Calculations with PBEsol in GPAW were used to find the pressure giving LaLuAl2O6 (P-3m1) a lattice parameter a of 3.400 Å, within 0.007 Å. Runs were possible only at the following settings: 0, 5, 10, 15 and 20 GPa.

The search began at 0 GPa, which gave 3.536 Å. The result up to this point was too high, and pressure usually shortens the lattice parameters. The search therefore went on with 10 GPa, which gave 3.459 Å.

A straight line through the last two runs reached the target at about 17.7 GPa. The nearest setting available, 20 GPa, gave 3.397 Å. The result fell within the tolerance, and no further runs were needed.